At which biaxial strain in the (001) plane does Cu2Sb (P4/nmm) reach a volume per atom of 15.525 Å³, within 0.020 Å³? I worked this out with PET-OMAD-S calculations in UPET. The setup allows runs at -1.5, -0.75, 0, +0.75 and +1.5 %, but not at any other setting.

At 0 %, the first result was 15.767 Å³. With the current value too high, and given that stretching a crystal usually gives it more volume, the sensible next step was -1.5 %. It produced 15.526 Å³. This lands close enough to the target of 15.525 Å³, and the search ended after two runs.